Here 14 crystals of two elements are screened for a Young's modulus of 425.6 GPa, within 20.0 GPa. The Young's modulus of each candidate is computed separately with LDA in VASP.

The candidates are listed below together with their mean nearest-neighbour distance. Each value is taken from earlier calculations.

```
candidate    structure  mean nearest-neighbour distance (Å)
NbMo         CsCl type                                2.751
MnNi2        CdI2 type                                2.405
ZrGe         rock salt                                2.688
RuO2              Pa-3                                1.959
Li2Y       cubic Laves                                3.011
Al2Cd        CdI2 type                                2.846
Ni3Si       Cu3Au type                                2.428
Cr3Ge2           P-6m2                                2.299
WSi2            P6_222                                2.554
ScSb         rock salt                                2.877
BN            wurtzite                                1.551
TaN              P-62m                                2.069
LaS          rock salt                                2.885
GaN          NiAs type                                2.111
```

The choice of candidates rests on earlier results for crystals of two elements. In these, the Young's modulus is mostly lower where the mean nearest-neighbour distance is larger.

The search starts with NbMo, which gives 247.7 GPa.

A result that is too low calls for a smaller mean nearest-neighbour distance. The candidate Ni3Si has 2.428 Å. It yields 318.7 GPa.

A straight line through the last two points indicates a mean nearest-neighbour distance of about 1.942 Å, and RuO2, whose mean nearest-neighbour distance of 1.959 Å is the nearest among the rest, returns 439.4 GPa.

This crystal is therefore the one that was sought.